At which strain along [111] under uniaxial stress does the band gap of ZnTe (zinc blende) come to 2.117 eV, within 0.010 eV? Calculations with HSE06, carried out in VASP 6.6.1, are used to answer this. The geometries used here come from a relaxation carried out beforehand with PBEsol. Only the settings 0, +1, +2 and +3 % are available for the runs.

Starting at +1 %, the calculation gives 2.220 eV. As the value exceeds the target and one point gives no direction, a second calculation is carried out at 0 %. It yields 2.283 eV. A straight line through the last two runs reaches the target at about +2.6 %. The nearest available setting is +3 %, which gives 2.077 eV. A linear estimate from the last two results places the target at about +2.4 %. The closest setting available, +2 %, gives 2.150 eV. No available setting meets the target of 2.117 eV. The neighbouring settings +2 % and +3 % bracket it, yet both results fall outside the tolerance. The nearest is +2 %, at 2.150 eV, and linear interpolation between the two places the target at about +2.5 %.